### A chosen mean nearest-neighbour distance for Zr3HfO8 (P-4m2), reached by varying the strain along [001] under uniaxial stress

At which strain along [001] under uniaxial stress does the mean nearest-neighbour distance of Zr3HfO8 (P-4m2) reach 2.074 Å, within 0.001 Å? Calculations with PET-MAD-S 1.6 in UPET should answer this. The available settings are -3, -2, -1 and 0 %, and no others.

At −3 %, the result is 2.079 Å. We started at the end of the range, and the result came out too high. That leaves settings on one side only. Next is −1 %, which gives 2.071 Å. A straight line through the last two runs reaches the target at about −1.7 %. The nearest available setting is −2 %, which gives 2.075 Å. Good enough. The search is finished.